## On the choice of pressure that gives Zn (hcp) a desired lattice parameter a

The question here is at which pressure the lattice parameter a of Zn (hcp) reaches 2.574 Å, within 0.002 Å, and calculations with PBEsol in VASP 6.6.1 are used to answer it. At our disposal are runs at the settings 0, 2, 4, 6 and 8 GPa and at no others, and it is within this set that the answer has to be found.

The first run, at 0 GPa, gives 2.614 Å.

It is known that pressure usually shortens the lattice parameters. With the current value too high, this fixes the side on which the search must continue, and the run with 2 GPa returned 2.600 Å.

On a linear estimate based on the last two runs the target lies at roughly 5.7 GPa. Of the settings available, 6 GPa comes closest, and there the result is 2.575 Å.

That is close enough to 2.574 Å, so no further run is needed.

The runs described above are collected in the following table in the order in which they were carried out.

| pressure (GPa) | a (Å) |
|---|---|
| 0 | 2.614 |
| 2 | 2.600 |
| 6 | 2.575 |